The aim is to find the strain along [1-100] under uniaxial stress at which Ga3InTe4 (P3m1) has a volume per atom of 30.23 Å³, to within 0.03 Å³. Calculations were performed with MACE-MPA-0+D3(BJ) using MACE. The search is restricted to the computed settings, namely -2, -1, 0, +1 and +2 %.

The first run, at 0 %, gives 30.38 Å³.

As stretching a crystal usually gives it more volume, and the value obtained so far was too high, the search continued with -1 %. The result was 30.25 Å³. This is within the tolerance, and the search ends here.